Which biaxial strain in the (001) plane gives BaAl4 (I4/mmm) the minimum optical phonon frequency we want?

At which biaxial strain in the (001) plane does the minimum optical phonon frequency of BaAl4 (I4/mmm) reach 63.52 cm⁻¹, within 0.20 cm⁻¹? I answer this with PBE+D3 calculations in CP2K. I can only run the calculations at 0, +1.5, +3 and +4.5 %, so the answer must be picked from these settings.

Starting at +1.5 %, I obtain 68.43 cm⁻¹.

I am above the target and do not yet know in which direction to go. At +3 % I get 63.42 cm⁻¹.

That is close enough to 63.52 cm⁻¹, and the search ends.

By interpolation between runs, the setting for exactly 63.52 cm⁻¹ is about +2.97 %.